# Search among crystals of four elements for a target density

Target: a density of 4.25 g/cm³, within 0.20 g/cm³. Candidates: 10 crystals of four elements. Each is calculated in turn with PBEsol in the unnamed code. Candidates and their known mean atomic mass:

\begin{tabular}{lrr}
\hline
candidate & structure & mean atomic mass (u) \\
\hline
Zn5HgTe5Se & P3m1 & 103.7 \\
AlGa2Au3O6 & C2/m & 71.1 \\
ZnCdSn2O4 & P4/mmm & 59.9 \\
Rb2IBrO6 & R3m & 47.4 \\
Ni2CuAgSn4 & P2/m & 95.5 \\
Y4Pt4Ge3Sn & P-43m & 122.7 \\
NaYCu5Ir5 & Cmm2 & 115.9 \\
Al3GaInAs5 & R3m & 64.0 \\
Y3Mg3AgAu2 & Amm2 & 93.5 \\
Y2Fe3Ru3Si4 & P2/m & 63.4 \\
\hline
\end{tabular}

For crystals of four elements, mean atomic mass and density mostly rise together: a higher mean atomic mass, a higher density. This guides which candidate comes next.

Starting with AlGa2Au3O6 gives a density of 10.13 g/cm³.

This is too high. The next candidate is ZnCdSn2O4, whose mean atomic mass is lower, at 59.9 u. It gives 7.21 g/cm³.

The last two results, joined by a straight line, point to a mean atomic mass of about 48.5 u. Rb2IBrO6, at 47.4 u, is the closest left. It gives 4.37 g/cm³.

This crystal meets the target. Done.